I searched 10 crystals that contain iron for a longitudinal speed of sound of 4.94 km/s, allowing 0.03 km/s. The calculations were made with SevenNet-0 in SevenNet, one candidate after another.

Each candidate's mean atomic mass, known in advance, is given below:

```
candidate,structure,mean atomic mass (u)
FeSO4F,C2/c,24.4
InFe2Co4Ge,R-3m,66.9
Fe2PdPt,Cmmm,103.3
Fe2Ni,antifluorite,56.8
Fe2CoPd,P-6m2,69.3
FeNiPtIr,P2/m,125.5
Fe3Ni2,C2/m,57.0
MnFe2CoNi4,Pmmm,57.5
Fe3Co3Pb2C2,Pmmm,78.3
YFeNi3Pt,P-6m2,86.0
```

In earlier results for crystals that contain iron, the mean atomic masses and longitudinal speeds of sound mostly move in opposite directions, a higher mean atomic mass going with a lower longitudinal speed of sound. I used this when choosing among the candidates.

The first calculation, for Fe3Co3Pb2C2, gave 4.35 km/s. That is too low, so I took a crystal with a lower mean atomic mass next: Fe2Ni, with a mean atomic mass of 56.8 u. It gave 4.62 km/s. A straight line through the last two results puts the target at a mean atomic mass of about 31.3 u. Of the candidates left, FeSO4F comes nearest, at 24.4 u, and it gave 4.95 km/s. This result, 4.95 km/s for FeSO4F, is within the tolerance, so the search ended after three runs.